Which of 9 films that contain selenium has an ionisation energy of 6.423 eV, within 0.070 eV? The ionisation energy is calculated for one candidate at a time with HISS in the unnamed plane-wave code. The structures used here are those obtained from an earlier relaxation with HSE06. Values of the band gap, known from earlier calculations, are listed for all candidates below.

```
candidate          crystal structure    film  band gap (eV)
Mg2ZnCdSe4(100)                I-42m   5.9 Å          1.980
Cd2SeS(110)                    I-42d   6.3 Å          2.891
Zn2Cd2SeS3(11-20)                R3m   6.0 Å          3.273
SrAlGaSe4(100)                P4/nbm  11.5 Å          3.482
Pb5Te3Se2(11-20)                R-3m   8.9 Å          1.609
Ag2SeO4(001)                    Fddd   9.4 Å          3.541
ZnInAsSe(11-20)                  R3m  12.5 Å          2.047
La2SeNF(110)                    C2/m  11.4 Å          3.321
Ba2HfSe4(100)                 I4/mmm  10.2 Å          2.284
```

For films that contain selenium, previous results indicate that the ionisation energy is mostly higher where the band gap is larger. The choice of candidates is guided accordingly.

1. The first candidate is SrAlGaSe4(100), with an ionisation energy of 6.997 eV.
2. Since the value exceeds the target, the next candidate has a smaller band gap. This is Cd2SeS(110) (2.891 eV), which yields 6.607 eV.
3. Being too high, the last result points to a smaller band gap. Ba2HfSe4(100), with 2.284 eV, is calculated next and gives 5.248 eV.

Result: no crystal found. Judging by the results so far and the rule that guided the search, the band gap of the sought crystal is expected to lie between 2.284 eV and 2.891 eV. No untried candidate lies in this interval. The closest result was 6.607 eV, for Cd2SeS(110).